### Selection of a crystal by band gap among crystals of space group I-4m2

To identify a crystal with a band gap of 3.84 eV (tolerance 0.20 eV) among 14 crystals of space group I-4m2, candidates were calculated sequentially with HSE06 in VASP. The input structures were relaxed with PBEsol prior to this work.

The table below gives the mean atomic mass for each candidate.

```
candidate,mean atomic mass (u)
Be4CdS5,30.88
Cd3Hg2Se5,113.33
GaIn2N3,56.90
Pb5TeS4,129.18
Ga2InP3,57.86
Lu2VAsO8,50.32
Al2InAsP2,50.94
LaTaGe2O8,49.43
Zn5Se2S3,58.10
Cd3Hg2S5,89.87
Ga3SbP2,65.48
Al2In3Sb5,100.72
Cd3Hg2Te5,137.64
Hg5TeSe4,144.64
```

Earlier results show that band gaps of crystals of space group I-4m2 mostly fall as their mean atomic masses rise. The choice of candidates follows this. The search starts with Cd3Hg2S5, which gives 1.37 eV. The result falls short of the target. The next candidate has a lower mean atomic mass: Be4CdS5 (30.88 u), which gives 3.81 eV. The result matches the target, which identifies this crystal as the one sought and ends the search.